Which of 14 crystals that contain aluminium has a formation energy of -1.9591 eV/atom, within 0.1000 eV/atom? We answer this by calculating one candidate at a time with MACE-MPA-0 in MACE 0.3.16. Earlier calculations already give the mean nearest-neighbour distance for every candidate. These values are collected in the following table.

```
candidate      structure  mean nearest-neighbour distance (Å)
Al2In3BiAs4          R3m                                 2.60
Al2In2CdHgO8          Pm                                 2.02
BaAl2SnO6          I-42m                                 2.05
MnAl2Ni3          I4/mmm                                 2.50
Al5GaAs3N3          P3m1                                 2.08
AlCoCuRu           F-43m                                 2.54
Al6RhIr5          P4/mmm                                 2.60
La2AlBiO6         P4/mmm                                 2.13
Al2Ga2InSb5         Imm2                                 2.70
Zn2AlCu5          I4/mmm                                 2.60
Al5InAs5P             Cm                                 2.46
Lu4ScAl2GaO12         R3                                 2.01
ZrAl2PbO6          I-42m                                 2.03
AlRu           CsCl type                                 2.61
```

Previous results for crystals that contain aluminium suggest a rule we can use here: a larger mean nearest-neighbour distance mostly comes with a higher formation energy. We pick candidates accordingly.

Run 1: Lu4ScAl2GaO12, which gives -3.3270 eV/atom. The value falls short of the target. A candidate with a larger mean nearest-neighbour distance is Al5InAs5P (2.46 Å), and its result is -0.4463 eV/atom. We are above the target and go to a smaller mean nearest-neighbour distance: the calculation for Al5GaAs3N3, with a mean nearest-neighbour distance of 2.08 Å, yields -0.6353 eV/atom. The value exceeds the target. A candidate with a smaller mean nearest-neighbour distance is Al2In2CdHgO8 (2.02 Å), and its result is -1.9027 eV/atom. This crystal is therefore the one we were looking for, and the search ends after four runs.